### Finding the biaxial strain in the (0001) plane at which AlAgSeS (R3m) reaches a given density

Consider AlAgSeS (R3m). Calculations with PBE in the unnamed code are used to find the biaxial strain in the (0001) plane at which its density equals 4.15 g/cm³, to within 0.01 g/cm³. The setting cannot be varied freely here, because results can be obtained at -3, -1.5, 0, +1.5 and +3 % and at no other values.

We begin at +3 % and obtain 4.08 g/cm³.

So far the value is too low. Since stretching a crystal usually lowers its density, the next setting should lie on the side that corrects this, and we therefore try +1.5 %, which gives 4.15 g/cm³. The result lies within the tolerance, and the search for 4.15 g/cm³ is complete after two runs.